# Screening platinum-doped crystals that contain cobalt by substitution energy

Question: which of 8 platinum-doped crystals that contain cobalt reaches a substitution energy of -1.034 eV, within 0.050 eV? I answer it one calculation at a time, with PBEsol in VASP. Earlier calculations give the change in volume per atom of each candidate:

```json
[
  {"candidate": "Al3CoCu", "crystal structure": "P3m1", "defect": "Pt-doped, cell of 30 atoms", "change in volume (%)": 1.0},
  {"candidate": "CoNi3Si8", "crystal structure": "Pmmm", "defect": "Pt-doped, cell of 24 atoms", "change in volume (%)": 3.0},
  {"candidate": "Zr4Co7Si6", "crystal structure": "Im-3m", "defect": "Pt-doped, cell of 34 atoms", "change in volume (%)": 1.3},
  {"candidate": "NbCo2", "crystal structure": "cubic Laves", "defect": "Pt-doped, cell of 24 atoms", "change in volume (%)": 2.2},
  {"candidate": "FeCoNi", "crystal structure": "P3m1", "defect": "Pt-doped, cell of 27 atoms", "change in volume (%)": 1.8},
  {"candidate": "AlCo", "crystal structure": "WC type", "defect": "Pt-doped, cell of 36 atoms", "change in volume (%)": 1.4},
  {"candidate": "CoP3", "crystal structure": "Im-3", "defect": "Pt-doped, cell of 32 atoms", "change in volume (%)": 2.4},
  {"candidate": "NbCoSn", "crystal structure": "I-4m2", "defect": "Pt-doped, −1.5% biaxial strain in the (001) plane, cell of 24 atoms", "change in volume (%)": 1.4}
]
```

Among platinum-doped crystals that contain cobalt, a larger change in volume per atom has mostly gone with a higher substitution energy in earlier results. This guides my choice.

Pt-doped FeCoNi comes first. It gives -0.434 eV. The result is above the target, so the next pick has a smaller change in volume per atom. That is Pt-doped AlCo, with 1.4 %, and it gives -1.022 eV. This crystal meets the target. Done after two runs.